This section concerns the share of Al replaced by Ga needed for the lattice parameter c of Al4SbAs3 (Pmm2) to reach 5.7948 Å, within a tolerance of 0.0009 Å. I ran PET-MAD-S 1.6 calculations in UPET at successive settings. Calculations can be carried out only at the following settings: 0, 25, 50, 75 and 100 %.

My first run used 0 % and gave a value of 5.8177 Å. Starting from an extreme setting gave a value that was too high. With every remaining setting on one side, 25 % was tried next, and the result was 5.8105 Å. A straight line through the last two runs reaches the target at about 80 %. The nearest available setting is 75 %, which gave 5.7943 Å. The result agrees with the target within the tolerance, and the search was complete after three runs.